### Biaxial strain in the (11-20) plane needed for the target in-plane stress of SiC (R3m)

We look for the biaxial strain in the (11-20) plane at which SiC (R3m) has an in-plane stress of -11.222 GPa, within 1.000 GPa. All runs use PET-OMat-S in UPET. The available settings are limited to -2, -1, +1 and +2 %.

The first result, at +1 %, is 5.065 GPa. It is known that more stretching needs more tensile stress. With the value too high, the next setting is -1 %, and it gives -5.560 GPa. By a straight line through the last two points, the target lies near -2.1 %. At -2 %, the closest available, the result is -11.283 GPa. The result meets the target of -11.222 GPa within tolerance, and the search is complete.

The table lists every run above in the order it was made.

| strain (%) | in-plane stress (GPa) |
|---|---|
| 1 | 5.065 |
| -1 | -5.560 |
| -2 | -11.283 |